Here we search for the biaxial strain in the (001) plane that brings the mean nearest-neighbour distance of ZnS (zinc blende) to 2.314 Å within 0.001 Å, using PBEsol in VASP 6.6.1. Our choice is restricted to -2, -1, 0, +1 and +2 %, because these are the only settings at which a run can be done.

We start at −2 % and obtain 2.309 Å.

So far the result is too low. We know that stretching a crystal usually moves its atoms apart, and this tells us which side to move to. The next setting is −1 %, and it gives 2.314 Å.

With this, we are within the tolerance of the target, and no further runs are needed.